## Finding the biaxial strain in the (010) plane that gives IrRu3O8 (Cmmm) a target in-plane stress

At which biaxial strain in the (010) plane does the in-plane stress of IrRu3O8 (Cmmm) reach -10.5 GPa, within 1.0 GPa? We answer this with MACE-MPA-0 calculations in MACE. Only the settings -2, -1, +1 and +2 % can be used.

At -1 %, the first run gives -5.0 GPa. The current result is too high. It is known that more stretching needs more tensile stress. This points to -2 %, which gives -10.4 GPa. At -2 %, the result of -10.4 GPa lies within tolerance of the target. The search ends here.